**Setting the minimum direct gap of W4TeSe7 (P3m1) by biaxial strain in the (0001) plane**

For W4TeSe7 (P3m1), which biaxial strain in the (0001) plane gives a minimum direct gap of 0.9 eV within 0.1 eV? Calculations with PBE+D3(BJ) in VASP 6.6.1 answer this. Results can be obtained only for -1, 0, +1 and +2 %.

At 0 %, the first calculation gives 1.2 eV. Above target. We try +1 % to learn which way to move. It gives 1.1 eV. Still short of the target. We continue in the same direction to +2 % and get 0.9 eV. This is within the tolerance. The search ends after three runs.